Question: at which thickness of a film with (110) faces does the work function of BeCo2Si (Heusler) reach 5.21 eV, within 0.01 eV? Calculations with LDA in GPAW are used to answer it. Structures used here had been relaxed beforehand with PBEsol. Runs are available only at 3.8, 5.6, 7.5 and 9.4 Å.

A first calculation at 9.4 Å returns 5.39 eV.

The first run used the setting at one end of the range, and its value came out too high. Only settings on one side remain, so 5.6 Å is next. It gives 5.33 eV.

Continuing in the same direction to 3.8 Å yields 5.21 eV.

Since this is within tolerance, the search ends after three runs.